**Strain along [100] under uniaxial stress as a control parameter for the volume per atom of Na4SeSO8 (F222)**

For Na4SeSO8 (F222), the strain along [100] under uniaxial stress required to bring the volume per atom to 13.36 Å³, within 0.01 Å³, was established by a series of PBEsol calculations with the unnamed code. The available settings are restricted to -3.6, -2.4, -1.2 and 0 %.

At -1.2 %, a value of 13.29 Å³ was obtained.

The value obtained so far was too low. Since stretching a crystal usually gives it more volume, the search moved to 0 %, which gave 13.36 Å³.

This result agrees with the target within the tolerance, so that no further runs were required.